This section searches 14 crystals of three elements for one whose effective hole mass is 1.190 mₑ, within 0.040 mₑ. Each candidate is calculated in turn with PBEsol in GPAW 26.7.0.

Earlier calculations give the following minimum direct gap for each of the candidates.

| candidate | structure | minimum direct gap (eV) |
|---|---|---|
| In6AsP5 | Cm | 0.42 |
| ZnCd7S8 | P3m1 | 1.09 |
| NaGaTe2 | I-42d | 1.45 |
| LiInTe2 | P3m1 | 0.94 |
| Zn2SeS | P-4m2 | 1.57 |
| Cs5RbI6 | P-3m1 | 3.87 |
| YAlSe3 | R32 | 1.17 |
| Ti3SnSe8 | P-4 | 0.95 |
| InAlSb2 | Pmn2_1 | 0.49 |
| LiInSe2 | I-42d | 1.60 |
| CsGaTe2 | C2/c | 1.44 |
| NaBBr4 | Cmcm | 4.39 |
| BeCd2Se3 | P3m1 | 0.93 |
| Cs2PtS2 | Immm | 1.58 |

Since earlier results for crystals of three elements show a larger minimum direct gap mostly going with a larger effective hole mass, the minimum direct gap is used to guide the choice.

1. Starting with ZnCd7S8, the calculation gives 0.340 mₑ.
2. This is below the target, and LiInSe2 is chosen next for its larger minimum direct gap of 1.60 eV. It yields 0.421 mₑ.
3. The result is too low. Turning to a larger minimum direct gap, the next candidate is Cs5RbI6 (3.87 eV), which gives 1.175 mₑ.

This crystal is the one that was looked for, and the search ends after three runs.